A target maximum zone-centre phonon frequency without LO shift among crystals of three elements

Which of 13 crystals of three elements has a maximum zone-centre phonon frequency without LO shift of 262 cm⁻¹, within 20 cm⁻¹? Calculations with WC in SIESTA 5.4.2, one candidate at a time, can find out. For every candidate, the mean nearest-neighbour distance is known from previous calculations:

| candidate | structure | mean nearest-neighbour distance (Å) |
|---|---|---|
| LiSbSe2 | R-3m | 2.810 |
| K4CdBi2 | R-3m | 3.244 |
| Al2CoAg | P4/mmm | 2.554 |
| RbLaS2 | R-3m | 3.013 |
| YZn3C2 | P6/mmm | 2.351 |
| ScZn3C2 | P6/mmm | 2.311 |
| LiInO | P4/mmm | 2.164 |
| KCdSb | P4/nmm | 3.153 |
| Li2PbO2 | C2/c | 1.926 |
| Zn3TeS2 | I-4m2 | 2.407 |
| GePb2C | R3m | 2.441 |
| Si4GeC3 | P-43m | 2.003 |
| LaCo3Si2 | P6/mmm | 2.442 |

Previous results offer a hint for crystals of three elements: where the mean nearest-neighbour distance is larger, the maximum zone-centre phonon frequency without LO shift is mostly lower.

1. A calculation for LaCo3Si2 opens the search and yields 424 cm⁻¹.
2. Above the target, then. Next in line is RbLaS2, chosen for its larger mean nearest-neighbour distance of 3.013 Å, and it gives 242 cm⁻¹.

This is the crystal the search was looking for, found after two runs.